Calculations with PBE, run in VASP 6.6.1, are used to locate the biaxial strain in the (0001) plane at which the volume per atom of ZnSe (wurtzite) comes to 23.27 Å³, with a tolerance of 0.07 Å³. Calculations are available at -2, -1, 0, +1 and +2 % and at no other settings.

A first calculation is made at 0 % and returns 23.62 Å³.

So far the result is too high. It is known that stretching a crystal usually gives it more volume, and this points the search toward -1 %. The value there is 23.28 Å³. The target of 23.27 Å³ is thereby met within the tolerance, after two runs in all.